At which pressure does the density of NaMo6Se8 (R-3) reach 6.749 g/cm³, within 0.040 g/cm³? Calculations with GFN1-xTB in tblite are used to answer this. Calculations are available at 0, 2, 4 and 8 GPa and at no other settings.

We begin at 8 GPa, where the calculation yields 7.529 g/cm³. It is known that pressure raises the density. Given a value that is too high, the search turns to 4 GPa, where the result is 7.179 g/cm³. According to a straight line through the two most recent results, the target lies at about -0.9 GPa. Since the nearest setting available is 0 GPa, the next run is made there and gives 6.734 g/cm³. With this result inside the tolerance, the search stops here, having taken three runs.